### Finding the biaxial strain in the (001) plane at which TaMo3Se2S6 (Pm) has a given in-plane stress

Find the biaxial strain in the (001) plane for which the in-plane stress of TaMo3Se2S6 (Pm) equals 2.7 GPa, within 0.5 GPa. The calculations use PBE+D3(BJ) and run in the unnamed plane-wave code. Only the following settings can be computed: -2, -1, +1 and +2 %.

The first run is at +2 %. It gives 4.7 GPa.

We have a value that is too high. It is known that more stretching needs more tensile stress. This points to +1 % as the next setting. That run gives 2.5 GPa.

This is within the tolerance, so the search ends.

Between the runs, interpolation puts the exact value of 2.7 GPa at about +1.09 %.